Crystals of space group I4/mmm screened for a prescribed effective electron mass

From a set of 9 crystals of space group I4/mmm, a crystal with an effective electron mass of 0.587 mₑ, allowing a deviation of 0.007 mₑ, is to be found. Each candidate is calculated individually in Quantum ESPRESSO at the LDA level. Prior to these calculations, all structures were relaxed with PBEsol.

Earlier calculations provide the minimum direct gap for each candidate. These values are collected below.

| candidate | minimum direct gap (eV) |
|---|---|
| KAgO | 1.652 |
| SrO2 | 2.703 |
| Ca2SiO4 | 4.990 |
| KLiO | 1.545 |
| Sr2ZnN2 | 0.778 |
| Rb3Ca2Cl7 | 4.796 |
| BaO2 | 2.034 |
| KCuO | 1.360 |
| CaO2 | 2.928 |

Earlier results for crystals of space group I4/mmm show that those with a larger minimum direct gap mostly have a larger effective electron mass. This is used to guide the choice of candidates. A first calculation is made for Sr2ZnN2, yielding 0.330 mₑ. The last result falls short of the target. A candidate with a larger minimum direct gap is therefore calculated: BaO2 (2.034 eV), which yields 0.553 mₑ. From the last two results, a linear estimate points to a minimum direct gap of roughly 2.225 eV. Among those left, SrO2 is closest with 2.703 eV. It returns 0.590 mₑ. With this result inside the tolerance, the crystal is identified as the one sought, after three runs.